Which of 10 crystals of space group Pm-3m has a Young's modulus of 109.29 GPa, within 10.00 GPa? The Young's modulus is calculated with LDA in VASP, one candidate at a time. Each candidate's formation energy is available from earlier work, summarised here:

| candidate | formation energy (eV/atom) |
|---|---|
| Fe4N | -0.211 |
| NaLi3H4 | -0.428 |
| RhRu3N | 0.157 |
| Sc3AlSi | -0.120 |
| Al3RhN | -0.633 |
| Hf4CN3 | -1.962 |
| ScAg3C | 0.550 |
| YAl3N4 | -1.295 |
| Fe3RhN | -0.203 |
| ScAl3N4 | -1.649 |

In earlier results for crystals of space group Pm-3m, a lower Young's modulus mostly came with a higher formation energy, so the formation energy serves as a guide.

1. Candidate one is ScAl3N4, and it gives 484.93 GPa.
2. That is too high, so a crystal with a higher formation energy is next: RhRu3N, whose formation energy is 0.157 eV/atom. It gives 426.24 GPa.
3. Too high, so the next pick has a higher formation energy. That is ScAg3C, at 0.550 eV/atom, and it comes out at 108.33 GPa.

This is the crystal we were looking for, found after three runs.